## Selection of a crystal with a target formation energy from crystals that contain niobium

Among 15 crystals that contain niobium, the one with a formation energy of -2.29 eV/atom, within 0.10 eV/atom, was sought. The formation energy was calculated for one candidate at a time with PBEsol in VASP 6.6.1. For each candidate, the mean nearest-neighbour distance is known from previous calculations and is shown in the table below.

| candidate | structure | mean nearest-neighbour distance (Å) |
|---|---|---|
| NbRuN2 | P-6 | 2.013 |
| Hf2Nb3C2N3 | C2/m | 2.181 |
| NbVO5 | C2/m | 1.783 |
| KNb2BiO6 | Amm2 | 2.105 |
| Nb2C | Fd-3m | 2.168 |
| Nb2BS | P6_3/mmc | 2.330 |
| TaNb3P4 | Imm2 | 2.521 |
| NbMnO4 | I-4m2 | 1.982 |
| NbNi | WC type | 2.662 |
| NbSbF | R3m | 2.467 |
| Zr2TiNbO8 | I-4 | 1.943 |
| Nb2Hg | P6_3/mmc | 2.760 |
| BaNb2SnO6 | P4/mmm | 2.187 |
| TaNbSb2 | Imm2 | 2.772 |
| TiTaNbN3 | I4mm | 2.123 |

For crystals that contain niobium, earlier results indicate that the formation energy is mostly higher where the mean nearest-neighbour distance is larger. This was taken into account when the candidates were chosen.

For TaNbSb2, the first candidate, the calculation gave -0.11 eV/atom.

A crystal with a smaller mean nearest-neighbour distance was needed after this high value, and TiTaNbN3, at 2.123 Å, was calculated, giving -1.43 eV/atom.

Too high a result led to the choice of a crystal with a smaller mean nearest-neighbour distance, namely NbVO5 (1.783 Å), which yielded -2.51 eV/atom.

By a linear estimate from the two latest results, the target corresponds to a mean nearest-neighbour distance of about 1.852 Å. The closest remaining candidate, Zr2TiNbO8 at 1.943 Å, yielded -3.18 eV/atom.

Contrary to expectation, the result for Zr2TiNbO8 lies further from the target, so the mean nearest-neighbour distance alone is not decisive. Further candidates were then calculated. A crystal with a larger mean nearest-neighbour distance was needed after this low value, and KNb2BiO6, at 2.105 Å, was calculated, giving -2.23 eV/atom.

This crystal is thus the one that was looked for, and no further candidates were calculated.